Looking through crystals of space group R3m that contain nitrogen for a given volume per atom

Using r2SCAN+rVV10 in VASP, we calculate the volume per atom of 11 crystals of space group R3m that contain nitrogen one at a time until one comes to 10.94 Å³, within 0.30 Å³. The table below lists the known mean atomic mass of each candidate.

```
candidate  mean atomic mass (u)
ZnSnN2                       53
AlGaAsN                      46
In2B3As4N                    58
Al2B3PN4                     17
ZnGeN2                       42
In2B3PN4                     35
ZrCrCN                       42
AlBAsN                       32
Hf3N2                       113
ZnSiN2                       30
Si2GeN4                      26
```

To choose the next candidate, we rely on a trend seen in earlier results for crystals of space group R3m that contain nitrogen: a higher mean atomic mass mostly comes with a larger volume per atom.

1. For the first candidate, Al2B3PN4, the calculation gives 9.04 Å³.
2. Since this falls short, the next candidate should have a higher mean atomic mass. We take In2B3PN4, with 35 u, and get 10.35 Å³.
3. The value is too low. ZrCrCN has a higher mean atomic mass, namely 42 u, so it comes next, giving 10.87 Å³.

So this is the crystal in question, and no further candidates need to be checked.